Setting the minimum direct gap of Ge2Bi2Te4Se (Cm) through adjustment of the biaxial strain in the (001) plane

The question addressed here is which biaxial strain in the (001) plane gives Ge2Bi2Te4Se (Cm) a minimum direct gap of 0.32 eV, to within 0.01 eV. Runs are carried out with r2SCAN in VASP 6.6.1. Note on method: the structures were relaxed with PBEsol ahead of, and independently of, the calculations reported here. It should be borne in mind that the workflow permits runs at 0, +1, +2 and +3 % alone.

Starting at 0 % yields 0.48 eV.
Next is +1 %, which gives 0.41 eV. It was chosen because the first run, at an extreme of the range, gave a value above the target, so only one side of the range was left to search.
A straight line through the last two runs reaches the target at about +2.3 %. The nearest available setting is +2 %, which gives 0.36 eV.
The last two points, joined by a straight line, meet the target at around +2.8 %. Taking the nearest available setting, +3 %, the result is 0.32 eV.
That lies within tolerance of the target of 0.32 eV, and the search stops after four runs.